## Screening crystals that contain barium for a target formation energy

Among 11 crystals that contain barium, one with a formation energy of -2.511 eV/atom ± 0.070 eV/atom is sought. Each candidate is calculated in turn, using MACE-MPA-0 in MACE 0.3.16.

The volume per atom of each candidate is known from earlier calculations:

```
candidate   structure  volume per atom (Å³)
BaSr2Ta3O9     P4/mmm                13.626
Ba3HfTi2O9         Cm                13.852
Ba2ScBiO6      P4/mmm                15.510
Ba2NbBiO6      P4/mmm                16.379
Ba2LaCu3O7       Pmmm                14.257
BaLa3As3S       P-6m2                34.478
BaSrZrTiO6     P4/nmm                13.835
BaCu2S2        I4/mmm                19.774
BaSrTi2O6         R3m                12.926
Ba2CaZr3O9       Cmmm                15.075
Ba2TlRuO6       Fm-3m                15.199
```

Guide for the choice: in earlier results on crystals that contain barium, those with a larger volume per atom mostly had a higher formation energy.

First candidate: BaSrZrTiO6. Its formation energy is -3.311 eV/atom.

The value is too low. BaCu2S2, with a larger volume per atom of 19.774 Å³, comes next and gives -0.907 eV/atom.

By a linear estimate from the last two results, the target lies at about 15.811 Å³ in volume per atom. Next is Ba2ScBiO6 (15.510 Å³): -2.507 eV/atom.

This crystal satisfies the search for -2.511 eV/atom. Total: three runs.